At which thickness of a film with (110) faces does SnO2 (rutile) have a mean nearest-neighbour distance of 2.015 Å, within 0.001 Å? To find out, we run PBEsol calculations in VASP 6.6.1 at several settings. Calculations are available only at 6.7, 10.1, 13.5 and 16.8 Å, so the answer has to be chosen from among these settings.

A first calculation at 16.8 Å yields 2.042 Å.

We started at one end of the available settings, and the value there is too high. Only the settings on the opposite side can help, so the next run uses 10.1 Å and yields 2.029 Å.

The direction was right, but the step was too small. Going on to 6.7 Å yields 2.015 Å.

That is close enough to the target, and the search is complete after three runs.